Matching a set mean nearest-neighbour distance among crystals of space group Imm2

The question is which of 12 crystals of space group Imm2 reaches a mean nearest-neighbour distance of 2.377 Å, within 0.020 Å. Candidates are calculated one after another using PET-OMAD-S+D3(BJ) in UPET.

For guidance, the known mean atomic mass of all candidates:

| candidate | mean atomic mass (u) |
|---|---|
| WSeS | 98.3 |
| YScAlN3 | 33.8 |
| Ga5As2P3 | 59.1 |
| ZnCd2Se3 | 87.9 |
| Ga4PN3 | 44.0 |
| ZnCd2Te3 | 112.2 |
| Al4GaP5 | 33.3 |
| ZnCd2S3 | 64.4 |
| AlGaInP3 | 50.7 |
| Ga2In3As5 | 85.9 |
| AlB3N4 | 14.4 |
| ZrHfGa2P4F2 | 57.1 |

For crystals of space group Imm2, earlier calculations found a larger mean nearest-neighbour distance mostly where the mean atomic mass is higher. The next candidate is picked on that basis.

A first calculation for Ga4PN3 gives 1.959 Å. That is below the target, so the next candidate should have a higher mean atomic mass: Ga2In3As5, whose mean atomic mass is 85.9 u. It gives 2.486 Å. Since the value is too high, ZnCd2S3 is tried next for its lower mean atomic mass of 64.4 u. It gives 2.368 Å. This is the crystal sought, and the search ends.